This section describes a search for the biaxial strain in the (0001) plane at which the calculated Poisson's ratio of BaAlGeH (P3m1) equals 0.2004 within 0.0020. All runs used PBEsol as implemented in Quantum ESPRESSO. Runs are available at -2, -1, 0, +1 and +2 % and at no other settings.

The first run, at 0 %, gives 0.1896. Since the first value is below the target and its dependence on the setting is not yet known, a second run at +1 % was made. The result is 0.1766. A linear estimate based on the last two points places the target near -0.8 %. We therefore ran at -1 %, the closest setting available, and obtained 0.2005. This lies within the tolerance, and the search ends here.